**Selecting from films that contain nitrogen by maximum atomic spin moment**

Which of 9 films that contain nitrogen has a maximum atomic spin moment of 3.02 μB, within 0.07 μB? To answer this, we calculate the maximum atomic spin moment with LDA in SIESTA, one candidate at a time. Before these calculations, the structures had been relaxed with another method, PBEsol. The table below lists the density of states near the Fermi level of each candidate, taken from earlier calculations.

| candidate | crystal structure | film | DOS within 0.2 eV of the Fermi level (states/eV per atom) |
|---|---|---|---|
| Ti2CrN3(10-10) | P-3m1 | 10.3 Å | 0.46 |
| HfVN2(11-20) | P-6m2 | 3.6 Å | 0.60 |
| CrN(11-20) | P6_3/mmc | 5.3 Å | 0.80 |
| Na2MnN2(11-20) | P-3m1 | 8.9 Å | 0.34 |
| Zr2VN3(010) | Immm | 4.5 Å | 0.66 |
| HfTiCrN3(110) | I4mm | 8.6 Å | 0.27 |
| NbVN2(11-20) | P-6m2 | 8.5 Å | 0.52 |
| TaCrN2(010) | Cm | 4.1 Å | 0.78 |
| TiCrN2(110) | P4/mmm | 8.3 Å | 0.56 |

The choice is guided by earlier results for films that contain nitrogen. In these, a higher density of states near the Fermi level mostly comes with a smaller maximum atomic spin moment.

We begin with TaCrN2(010). Its maximum atomic spin moment comes out as 1.34 μB. As the value falls short of the target, a crystal with a lower density of states near the Fermi level is chosen next. This is Ti2CrN3(10-10), at 0.46 states/eV per atom, and the result is 1.83 μB. Below the target: a lower density of states near the Fermi level is needed, and HfTiCrN3(110), at 0.27 states/eV per atom, gives 3.03 μB. Since the result lies within the tolerance of the target, this is the crystal we were searching for.